Here the minimum direct gap of Ge4SnTe4S (R3m) should come out at 0.56 eV, within 0.01 eV. The unknown is the biaxial strain in the (11-20) plane. We search for it with PBE runs in CP2K. The structures were relaxed beforehand with rev-vdW-DF2. We can only run the calculations at -1.5, -0.75, 0, +0.75 and +1.5 %.

A first calculation at 0 % gives 0.61 eV.
That is too high. A second point is needed to see the trend. At +1.5 % the value is 0.64 eV.
Wrong direction. The next run is at -0.75 %, on the other side, and gives 0.56 eV.
That lies within the tolerance. The search is complete after three runs.